**Finding the right share of Zr replaced by Hf for the refractive index of ZrPI (P3m1)**

We looked for the share of Zr replaced by Hf that brings the refractive index of ZrPI (P3m1) to 3.409, with a tolerance of 0.009, using PBE+D3(BJ) in the unnamed code. Only the settings 0, 25, 50, 75 and 100 % were possible for the runs.

We started at 50 % and got 3.451. This is higher than we want, and we need a second point to see which way to go. At 75 % we get 3.405. That is within the tolerance, so the search stops here.